The question here is which share of As replaced by Sb gives Al4As3P (P-43m) a maximum zone-centre vibration frequency of 370 cm⁻¹, within 2 cm⁻¹. We calculate the maximum zone-centre vibration frequency with PBEsol, using Quantum ESPRESSO 7.5. Only the settings 0, 33.3, 66.7 and 100 % are open to us for calculations.

The first run, at 0 %, gives 396 cm⁻¹.

I start at one end of the range, and the result is too high. This leaves settings on one side only. With 66.7 %, the value becomes 371 cm⁻¹.

This lies within the tolerance of the target, so the search ends after two runs.